## Films with (111) faces that contain platinum screened by surface energy

Which of 10 films with (111) faces that contain platinum has a surface energy of 2.07 J/m², within 0.03 J/m²? We calculate the surface energy with MEAM in LAMMPS, one candidate at a time. Here is the mean nearest-neighbour distance of each candidate, as found in earlier calculations.

```
candidate   crystal structure    film  mean nearest-neighbour distance (Å)
VPt3(111)          Cu3Au type  13.6 Å                                2.687
Ni3Pt(111)         Cu3Au type  10.6 Å                                2.535
Pt(111)                   fcc  15.9 Å                                2.770
TiPt3(111)         Cu3Au type  13.5 Å                                2.775
CoPt3(111)         Cu3Au type  11.1 Å                                2.677
FePt3(111)         Cu3Au type   4.5 Å                                2.665
Cu3Pt(111)         Cu3Au type   8.5 Å                                2.560
AlPt3(111)         Cu3Au type   6.7 Å                                2.712
Al2Pt(111)       antifluorite  10.2 Å                                2.544
NiPt3(111)         Cu3Au type   4.5 Å                                2.657
```

We can lean on earlier results for films with (111) faces that contain platinum. In those, crystals with a larger mean nearest-neighbour distance mostly had a higher surface energy. The choice follows this trend.

Our first calculation is for Ni3Pt(111). It gives 1.61 J/m². Too low. The next candidate should have a larger mean nearest-neighbour distance. We choose FePt3(111), whose mean nearest-neighbour distance is 2.665 Å, and get 2.10 J/m². It meets the target within the tolerance. We have found our crystal.